Selecting from films with (110) faces that contain oxygen by electron affinity

There are 13 candidates, all of them films with (110) faces that contain oxygen. We want one with an electron affinity of 5.9 eV, accurate to 0.1 eV. The calculations use PBE, run in SIESTA 5.4.2.

For each candidate, the band gap is known from earlier work. We list them here.

```
candidate      crystal structure    film  band gap (eV)
HfSiO4(110)             I4_1/amd   9.4 Å           4.40
SiO2(110)                 C222_1  13.2 Å           1.47
In2Si2O7(110)               C2/m   5.2 Å           1.72
ZrO2(110)               I4_1/amd   4.3 Å           2.65
Ge2N2O(110)                 Imm2   8.8 Å           1.68
TiO2(110)               I4_1/amd   4.0 Å           1.81
Nb2O5(110)                  C2/m   3.7 Å           2.38
SiGeO4(110)               C222_1  10.2 Å           3.91
Na2HgO2(110)              I4/mmm   4.9 Å           1.92
ZnBeO2(110)                I-42d   7.6 Å           2.75
Sc2Si2O7(110)               C2/m  15.4 Å           3.92
HfSnO4(110)                 C2/m  11.3 Å           2.05
VCrO4(110)                I4_1md   6.8 Å           0.26
```

Among films with (110) faces that contain oxygen, a larger band gap mostly goes with a smaller electron affinity. This is known from earlier results. It helps us choose the next candidate.

Step 1: calculate In2Si2O7(110). The result is 5.5 eV. This is too low. So we choose a crystal with a smaller band gap: Ge2N2O(110), with 1.68 eV. It gives 5.0 eV. With Ge2N2O(110), the search took a step backwards. The band gap is evidently not the only influence. We keep searching. We are below the target. We therefore move to a smaller band gap. The candidate VCrO4(110) has 0.26 eV and gives 5.9 eV. This is within the tolerance. So this crystal is the one we were looking for.